This search goes through 10 crystals of space group P4/mmm to find one with a Young's modulus of 144.63 GPa within 10.00 GPa. Candidates are calculated one by one using PBEsol in Quantum ESPRESSO 7.5.

Here are the mean nearest-neighbour distances of the candidates, all from earlier calculations.

| candidate | mean nearest-neighbour distance (Å) |
|---|---|
| SrCaS2 | 2.907 |
| Ti2GaCu | 2.679 |
| ZrTaCN | 2.240 |
| BaSrCl4 | 3.036 |
| SrZrAl2O6 | 1.975 |
| PdRh | 2.705 |
| Zr2PC | 2.484 |
| TaNbW2 | 2.775 |
| AuPd | 2.812 |
| CaYSbS | 2.951 |

Within crystals of space group P4/mmm, earlier results link the two properties. Crystals with a larger mean nearest-neighbour distance mostly have a lower Young's modulus, and we pick the next candidate with this in mind.

1. For BaSrCl4, the first crystal we try, the result is 36.25 GPa.
2. Too low. We pick TaNbW2, whose mean nearest-neighbour distance is smaller at 2.775 Å, and obtain 229.02 GPa.
3. From a straight line through the last two results, the target should sit at a mean nearest-neighbour distance of about 2.889 Å. SrCaS2, with 2.907 Å, is the nearest remaining candidate and gives 92.47 GPa.
4. Fitting a straight line to the last two results gives a mean nearest-neighbour distance of about 2.857 Å. The best match left is AuPd (2.812 Å), which comes out at 143.23 GPa.

This crystal meets the target of 144.63 GPa within the tolerance, so we stop after four runs.